# The shear modulus across crystals that contain yttrium and how to locate a target value

We have 12 crystals that contain yttrium and want one with a shear modulus of 88.0 GPa, give or take 5.0 GPa. The shear modulus is calculated with PET-OMAD-S, using UPET 0.3.1, for one crystal at a time. The table below lists the formation energy of each candidate, taken from earlier calculations.

```
candidate         formation energy (eV/atom)
YScInN3 (Imm2)                         -1.22
YNb2V4Sn6 (C222)                       -0.30
Y2AlInN4 (P2/m)                        -1.11
YSc3InN5 (Cm)                          -1.56
YSc5N6 (P-3m1)                         -2.04
Y6GaPbBC (P4mm)                        -0.48
YSc3Al3N7 (R3m)                        -1.64
YSc3In3N7 (R3m)                        -1.07
YGaN2 (P-4m2)                          -0.93
YCu2Pb (Heusler)                       -0.22
YSc2In3N6 (P3m1)                       -0.90
Y3CuAu2 (P-3m1)                        -0.65
```

The search is guided by a trend seen in earlier results for crystals that contain yttrium, where a higher formation energy mostly goes with a lower shear modulus.

We begin with YCu2Pb, which gives 27.5 GPa. To bring the result up, we pick a crystal with a lower formation energy, namely YGaN2 at -0.93 eV/atom. The calculation gives 30.1 GPa. Since we are below the target, we move to a lower formation energy. The candidate is YSc3Al3N7 (-1.64 eV/atom), and it gives 147.4 GPa. From the last two results, a straight line suggests a formation energy of roughly -1.28 eV/atom. Among the candidates still open, YScInN3 is closest with -1.22 eV/atom. It gives 99.4 GPa. Drawing a straight line through the two latest results, we expect the target at a formation energy of about -1.12 eV/atom. We take Y2AlInN4, at -1.11 eV/atom, and obtain 84.8 GPa. This crystal is the one we were looking for, since its result lies within the tolerance of the target.